For LuYAl2O6 (P-3m1), the biaxial strain in the (10-10) plane was sought at which the density equalled 6.037 g/cm³ to within 0.010 g/cm³. The runs used r2SCAN in VASP. The workflow allowed runs at -2, -1, 0, +1 and +2 % and at no other settings.

The first run, at -2 %, gave 6.070 g/cm³.

Because stretching a crystal usually lowers its density, a result that was too high indicated which side to search next. The workflow ran -1 % and obtained 6.011 g/cm³.

No setting satisfied the tolerance. The results for the neighbouring settings -2 % and -1 % enclosed the target of 6.037 g/cm³, and the closer one was for -1 %, at 6.011 g/cm³. A straight line through both results crossed the target at about -1.4 %.